To find the biaxial strain in the (11-20) plane that brings the band gap of Sc2Ge2Te5 (P-3m1) to 1.201 eV (within 0.008 eV), a series of GLLB-SC calculations was run in GPAW. Structures used here had been relaxed beforehand with r2SCAN+rVV10. Only the following settings can be checked: -1, -0.5, 0, +0.5 and +1 %.

Starting at 0 % yields 1.267 eV. A second point is needed to find the direction, as the value is too high. At +0.5 % it is 1.288 eV. Drawing a straight line through the last two results puts the target near -1.57 %. At -1 %, the nearest setting available, the result is 1.139 eV. A straight line through the last two runs reaches the target at about -0.38 %. The nearest available setting is -0.5 %, which gives 1.205 eV. That is within tolerance of the target, so the search stops here.